We ask at which pressure the lattice parameter c of LiBi (P4/mmm) reaches 4.013 Å, within 0.010 Å, and answer with PBEsol calculations in VASP. We restrict the search to 0, 1, 2 and 4 GPa, since these are the only settings at which a run is possible.

The first run, at 0 GPa, gives 4.146 Å. The last value is too high, and pressure usually shortens the lattice parameters. So we step to 2 GPa, where the calculation returns 4.019 Å. With this value inside the tolerance, the search is complete after two runs.